Finding which of the 8 crystals of space group C2/m that contain selenium has a bulk modulus of 15.3 GPa, within 1.0 GPa, meant calculating the candidates one after the other, which I did with SevenNet-l3i5+D3(BJ) in SevenNet 0.13.0.

The following table gives the formation energy of all the candidates, as found in earlier calculations.

| candidate | formation energy (eV/atom) |
|---|---|
| WMoTeSe3 | -0.5153 |
| Sb2TeSe4 | -0.1053 |
| Sb2Te2Se | -0.1859 |
| Zr2HfSe6 | -1.3260 |
| Sb2Se5 | -0.0638 |
| PtSn2Se2S4 | -0.4640 |
| Sb4Te3Se3 | -0.2073 |
| Ga3SeS2 | -0.6734 |

In earlier results for crystals of space group C2/m that contain selenium, the ones with a higher formation energy mostly have a lower bulk modulus, so I picked candidates with that in mind.

My first choice was Ga3SeS2, and its bulk modulus turned out to be 38.5 GPa. Being too high, the result pointed to a crystal with a higher formation energy. That was Sb2Se5, at -0.0638 eV/atom, with a result of 14.7 GPa. That makes this crystal the one being looked for, and the search stops here.